In this protocol the Young's modulus of 10 crystals that contain sulfur is calculated one crystal after the other with PET-MAD-S 1.6+D3(BJ) in UPET until one of them reaches 40.72 GPa within 3.00 GPa.

The table below gives, for each candidate, the formation energy obtained in earlier calculations.

| candidate | formation energy (eV/atom) |
|---|---|
| Li6La2SeC2S (Cm) | -0.7763 |
| Li2ScBiS4 (C2/m) | -1.5306 |
| AlInS3 (R32) | -1.0464 |
| BeCdSeS (R3m) | -0.8701 |
| SnS2 (CdI2 type) | -0.6013 |
| NbReMo2S8 (Imm2) | -1.0469 |
| Bi4TeSe3S2 (Cm) | -0.4549 |
| In4TeSeS2 (Cm) | -0.6454 |
| TiPtS4 (P2/m) | -0.9862 |
| GaAsS4 (I-4) | -0.4381 |

Earlier results for crystals that contain sulfur show that those with a higher formation energy mostly have a lower Young's modulus, and this guides the choice of the next candidate. For AlInS3, with which the search opens, the result is 106.93 GPa. Because the last result is too high, we move to GaAsS4, whose formation energy of -0.4381 eV/atom is higher. The calculation yields 42.21 GPa. This lies within the tolerance around the target of 40.72 GPa, so this crystal is the one sought, found after two runs.